I search for the pressure that gives HgTe (rock salt) a density of 10.054 g/cm³, within 0.030 g/cm³. The runs use HSE06 in VASP 6.6.1. Keep in mind that the setup allows 0, 1, 2, 3 and 4 GPa and nothing else.

I start at 0 GPa and get 9.734 g/cm³.

At this point the result is too low, and pressure raises the density. That points to 2 GPa, and the run there gives 10.072 g/cm³. It falls within the tolerance, which ends the search after two runs.